The question here is which share of P replaced by N brings the volume per atom of Al3Ga2In3P8 (Cm) to 13.76 Å³, within 0.40 Å³. I ran PET-OMat-S in UPET 0.3.1 to find it. The available runs cover 0, 12.5, 62.5, 87.5 and 100 % and nothing in between.

The first run, at 100 %, gives 12.82 Å³. My first run used a setting at one end of the available range, and the value came out too low. That left only the settings on one side. I ran 62.5 % next, and it gave 16.15 Å³. The linear estimate from the last two points is 89 %. I take 87.5 % as the nearest available setting. It gives 13.86 Å³. That is within the tolerance, so I ended the search here after three runs.

The table below gives every run, in the order in which I ran them.

| share replaced (%) | volume per atom (Å³) |
|---|---|
| 100 | 12.82 |
| 62.5 | 16.15 |
| 87.5 | 13.86 |